Target: a density of states near the Fermi level of 0.321 states/eV per atom, within 0.010 states/eV per atom, among 10 crystals that contain niobium. Candidates are computed in turn with PBEsol in GPAW. The mean atomic mass of each candidate is already known:

| candidate | mean atomic mass (u) |
|---|---|
| TaNb4N5 (P-6m2) | 62.26 |
| NbMnAs2 (P-3m1) | 74.42 |
| Ti2Ta2NbRu5 (P4/mmm) | 105.59 |
| NbAl (C2/m) | 59.94 |
| NbSi4C5 (P3m1) | 26.53 |
| KNbSe3 (cubic perovskite) | 73.78 |
| Nb2CuAg (P4mm) | 89.31 |
| NbMo2 (I4/mmm) | 94.94 |
| Ca2NbFeO6 (P4/mmm) | 32.49 |
| TiNbSi2 (Cmmm) | 49.24 |

Since a higher mean atomic mass has mostly meant a higher density of states near the Fermi level for crystals that contain niobium in earlier results, the next candidate is picked by its mean atomic mass. First candidate: TiNbSi2, with a density of states near the Fermi level of 0.535 states/eV per atom. To come down, the next choice is NbSi4C5, whose mean atomic mass of 26.53 u is lower. It gives 0.323 states/eV per atom. The result meets the target of 0.321 states/eV per atom, which ends the search with this crystal.